The question in this section is which of 11 crystals that contain gallium has a volume per atom of 29.7 Å³, to within 0.7 Å³. The volume per atom was calculated one candidate at a time with PBE in VASP 6.6.1.

The mean atomic mass was already available for all the candidates and is listed below.

\begin{tabular}{lr}
\hline
candidate & mean atomic mass (u) \\
\hline
Zn4GaHgOs2 (R-3m) & 114.04 \\
GaInO2 (P3m1) & 54.14 \\
Cr21Ga2C6 (Fm-3m) & 44.95 \\
Sc2GaInCd2C4 (I-42m) & 54.73 \\
AlGaIn2Se6 (R3) & 80.02 \\
Ga6Co7Ge2 (Fd-3m) & 65.08 \\
Al2Ga2Sb3As (C2) & 79.20 \\
GaIn3SbAs3 (R3m) & 95.09 \\
BaNaGaIn2P4 (P-42m) & 64.84 \\
AlGaNi2 (Heusler) & 53.52 \\
CaMn2Ga3 (Cmcm) & 59.85 \\
\hline
\end{tabular}

Among crystals that contain gallium, previous results show that the volume per atom is mostly larger where the mean atomic mass is higher, so the choice was guided by the mean atomic mass. The first candidate is GaInO2, and its volume per atom comes out as 17.7 Å³. The result falls short of the target, so GaIn3SbAs3 was chosen for its higher mean atomic mass (95.09 u). It gives 29.7 Å³. This is close enough to 29.7 Å³ to meet the tolerance, so this crystal is the one that was wanted.